### Locating the pressure at which ZrO2 (P2_1/c) reaches a target lattice parameter a

The question here is at which pressure the lattice parameter a of ZrO2 (P2_1/c) reaches 4.9529 Å, within 0.0090 Å. We answer it with PET-OMAD-S calculations in UPET. For this question the available settings are 0, 3, 6 and 12 GPa. Intermediate values cannot be run.

The search begins at 6 GPa, with a result of 5.0310 Å. The result so far is too high, and pressure usually shortens the lattice parameters. On that basis the search continues with 12 GPa, which returns 4.9516 Å. This meets the target of 4.9529 Å within the tolerance, so no further runs are needed. Interpolation between the runs puts exactly 4.9529 Å at roughly 11.90 GPa.